Search over pressure for the minimum direct gap of Sr2ZrTiO6 (P4/mmm)

The aim was a minimum direct gap of 2.44 eV for Sr2ZrTiO6 (P4/mmm), with a tolerance of 0.01 eV, reached by varying the pressure. All runs were done in VASP 6.6.1 at the PBE level. Runs were available for 0, 1.5, 3 and 6 GPa, and only for these.

A first run was made at 0 GPa. It gave 2.42 eV.

With the first run at the end of the range and its value too low, only one direction was left to search. The run at 1.5 GPa followed and returned 2.44 eV. With this the target of 2.44 eV was met within the tolerance, and the search stopped.